**Worked exercise: screening crystals that contain gallium for a given longitudinal speed of sound**

The exercise asked which of 10 crystals that contain gallium had a longitudinal speed of sound of 6.83 km/s, within 0.10 km/s. The longitudinal speed of sound was calculated with MACE-MPA-0 in MACE 0.3.16, one candidate at a time.

The table below lists the mean nearest-neighbour distance of each candidate, taken from earlier calculations.

| candidate | mean nearest-neighbour distance (Å) |
|---|---|
| Zr6AlGaCo (P-6) | 2.76 |
| MgAl2Ga (I-4m2) | 2.93 |
| Ba2TaGaO6 (Fm-3m) | 2.20 |
| AlGa2SbAs2 (Pm) | 2.51 |
| MgScGa3CdO8 (R3m) | 2.04 |
| ScGaCu2O4 (P312) | 1.91 |
| Ga3InB4O12 (R32) | 1.52 |
| Li3AlGaInO6 (Cm) | 2.01 |
| GaAuAsCl (I2_12_12_1) | 2.43 |
| AlGaSe3 (R3c) | 2.52 |

For crystals that contain gallium, earlier results indicated that a larger mean nearest-neighbour distance mostly went with a lower longitudinal speed of sound. We used this to choose among the candidates. A first run was made for GaAuAsCl, giving 2.58 km/s. Since the value was below the target, the search moved to a smaller mean nearest-neighbour distance with Ga3InB4O12, at 1.52 Å, which gave 7.45 km/s. Since the last result was too high, a candidate with a larger mean nearest-neighbour distance was taken. For ScGaCu2O4 (1.91 Å), 6.15 km/s was obtained. The search was closed after three runs. Based on what had been computed and on the rule that steered the choice of candidates, a mean nearest-neighbour distance between 1.52 Å and 1.91 Å was expected for the wanted crystal. No untried candidate fell between those bounds. The result nearest to the goal was 7.45 km/s, obtained for Ga3InB4O12.